For Cd2SeS (P4/mmm), we look for the pressure that brings the lattice parameter a to 3.910 Å, to within 0.006 Å, using PBE+D3 calculations in VASP. The available settings are limited to 0, 2, 4, 6 and 8 GPa.

At 6 GPa, the first result is 3.852 Å. The value so far is too low. Since pressure usually shortens the lattice parameters, the next run uses 2 GPa, which gives 3.907 Å. That falls within tolerance, which finishes the search in two runs.